The task is to find which of 13 crystals of space group P4mm has an elastic constant C11 of 125.81 GPa, to within 7.00 GPa. Calculations with PET-OMat-S in UPET 0.3.1 give the elastic constant C11 of one candidate at a time. Earlier calculations give the volume per atom of each candidate, as the table below lists.

| candidate | volume per atom (Å³) |
|---|---|
| ScMnCoMo | 14.37 |
| Al3CoPtRh | 13.34 |
| KSbSO2 | 19.52 |
| HfTiAg3 | 18.18 |
| NaLiAg2Se2 | 20.89 |
| BaTiAl4Au4 | 20.66 |
| MnFe3Ni2Pd2 | 12.78 |
| Mn3Ru3Sn2 | 15.22 |
| Al3Co3CuPt | 12.20 |
| Ba2Pd4Si3P | 20.21 |
| TiNiRuW | 14.31 |
| CoCu2Ag3 | 14.66 |
| TiAlInCu | 16.39 |

The search draws on a trend among crystals of space group P4mm: in earlier results, those with a larger volume per atom mostly show a lower elastic constant C11.

The first candidate is TiNiRuW, and its elastic constant C11 is 288.13 GPa. Since the value is too high, the search moves to NaLiAg2Se2, whose volume per atom is larger at 20.89 Å³. Its result is 68.96 GPa. The last two results, joined by a straight line, reach the target at a volume per atom of about 19.18 Å³. Next comes KSbSO2, the closest left at 19.52 Å³, which gives 118.43 GPa. Since the value is too low, the search moves to HfTiAg3, whose volume per atom is smaller at 18.18 Å³. Its result is 130.63 GPa. This matches the target of 125.81 GPa, and the search stops after four runs.